Finding the strain along [001] under uniaxial stress that sets the density of TiN (rock salt)

Which strain along [001] under uniaxial stress brings the density of TiN (rock salt) to 5.315 g/cm³? We accept results within 0.008 g/cm³. Each run is done with LAMMPS at the MEAM level. Runs are only possible at -2, -1, 0, +1 and +2 %.

Run 1 is at 0 % and gives 5.395 g/cm³.
So far the result is too high. From physics, stretching a crystal usually lowers its density. The next setting is chosen on the side this points to. +1 % gives 5.356 g/cm³.
A straight line through the last two runs reaches the target at about +2.1 %. The nearest available setting is +2 %, which gives 5.316 g/cm³.
We have our setting. +2 % yields 5.316 g/cm³, within range of 5.315 g/cm³, after three runs.